Target: a density of 3.25 g/cm³ for K4HgCS (R3m), within 0.01 g/cm³. The setting to vary is the biaxial strain in the (0001) plane. All runs use PBEsol in VASP. Settings are fixed in advance. They are -2, -1, 0, +1 and +2 %, and runs are possible at these only.

The opening run uses 0 %. It yields 3.15 g/cm³. The value so far is too low. It is known that stretching a crystal usually lowers its density. The next setting is therefore -2 %. It gives 3.25 g/cm³. This lies within the tolerance. The search took two runs.